We look for the biaxial strain in the (010) plane that brings the density of Ge4Te3S (Pm) to 5.37 g/cm³ (tolerance 0.02 g/cm³), calculating with r2SCAN+rVV10 in VASP 6.6.1. Only a fixed set of settings can be run here: 0, +1.5, +3 and +4.5 %.

We start at 0 % and get 5.62 g/cm³. We are too high at the moment. Since stretching a crystal usually lowers its density, +3 % is the sensible next step. It comes out at 5.37 g/cm³. That is within the tolerance, so the search stops here.